Screening crystals of space group P-3m1 by elastic constant C33

I have 9 crystals of space group P-3m1 to choose from and want one with an elastic constant C33 of 813.85 GPa, within 4.00 GPa. The elastic constant C33 is calculated with PBEsol in VASP 6.6.1, candidate by candidate.

Earlier calculations give the volume per atom of each candidate, listed in the table below.

```json
[
  {"candidate": "Sc3C2Cl", "volume per atom (Å³)": 14.61},
  {"candidate": "WMo3N4", "volume per atom (Å³)": 9.84},
  {"candidate": "CaCd2P2", "volume per atom (Å³)": 21.70},
  {"candidate": "Sn3Te2S", "volume per atom (Å³)": 28.39},
  {"candidate": "InCu2Ag", "volume per atom (Å³)": 15.66},
  {"candidate": "MgZn2Te3", "volume per atom (Å³)": 23.79},
  {"candidate": "PdPtTe4", "volume per atom (Å³)": 24.09},
  {"candidate": "SrZn2P2", "volume per atom (Å³)": 19.93},
  {"candidate": "Ge2PbTe3", "volume per atom (Å³)": 28.28}
]
```

For crystals of space group P-3m1, earlier results suggest that the elastic constant C33 is mostly lower where the volume per atom is larger. I let this guide the search. My first calculation is for PdPtTe4, and it gives 74.76 GPa. Too low, so the next candidate should have a smaller volume per atom. I pick WMo3N4, with 9.84 Å³, which gives 814.07 GPa. That matches the target of 813.85 GPa, and I stop after two runs.